**Searching crystals that contain cadmium for a wanted minimum direct gap**

Using PBE in FLEUR MaX-R8.1, we calculate the minimum direct gap of 13 crystals that contain cadmium one at a time until one comes to 0.58 eV, within 0.10 eV. The geometries were not relaxed in this step, but earlier with r2SCAN. Each candidate comes with a known mean atomic mass, as listed below.

| candidate | structure | mean atomic mass (u) |
|---|---|---|
| Cd3HgSe2S2 | P3m1 | 94.99 |
| Cd2TeSe | P-4m2 | 107.85 |
| CdPbSe2 | P-4m2 | 119.39 |
| CdHgS2 | R3m | 94.28 |
| CdBiS2Br | C2/m | 93.08 |
| Cd2TeSe | P3m1 | 107.85 |
| CsCdF3 | cubic perovskite | 60.46 |
| Cd2TeSe | R3m | 107.85 |
| CsCdBr3 | cubic perovskite | 97.01 |
| CdF2 | fluorite | 50.14 |
| ZnCdSe2 | P-4m2 | 83.93 |
| ZnCdSeS | P3m1 | 72.21 |
| ZnCd2Te2Se | Imm2 | 104.06 |

Within crystals that contain cadmium, earlier results show the mean atomic masses and minimum direct gaps mostly moving in opposite directions, with a higher mean atomic mass usually meaning a smaller minimum direct gap. This is what guides our choice. The first candidate is ZnCdSeS, and its minimum direct gap comes out as 0.80 eV. Too high, so we move to a higher mean atomic mass and try ZnCdSe2 (83.93 u). Its result is 0.78 eV. To bring the result down, we choose CdBiS2Br, whose mean atomic mass is higher at 93.08 u. The calculation gives 1.77 eV. CdBiS2Br takes us further from the target, which the rule of thumb does not predict. The mean atomic mass alone does not decide the outcome, so the search goes on. To bring the result down, we choose Cd2TeSe (P-4m2), whose mean atomic mass is higher at 107.85 u. The calculation gives 0.46 eV. The result is below the target, so we pick a crystal with a lower mean atomic mass. CsCdBr3, at 97.01 u, gives 1.14 eV. A straight line through the last two results puts the target at a mean atomic mass of about 105.94 u. Of the candidates left, ZnCd2Te2Se comes nearest (104.06 u), and it gives 0.56 eV. With this result inside the tolerance, the search has found its crystal after six runs.